# Finding the strain along [001] under uniaxial stress that gives LiPdPt6 (P4/mmm) a chosen volume per atom

The aim here is to find the strain along [001] under uniaxial stress at which the volume per atom of LiPdPt6 (P4/mmm) reaches 14.940 Å³, to within 0.005 Å³. This was done with calculations using PBE in GPAW. It should be said that runs could only be carried out at -3, -2, -1 and 0 %, and no intermediate settings were considered.

A first run was made at -2 %, and the result is 14.972 Å³. It is known that stretching a crystal usually gives it more volume. As the result up to this point was too high, this pointed towards -3 %, which gave 14.940 Å³. As this falls within the tolerance, no further runs were needed.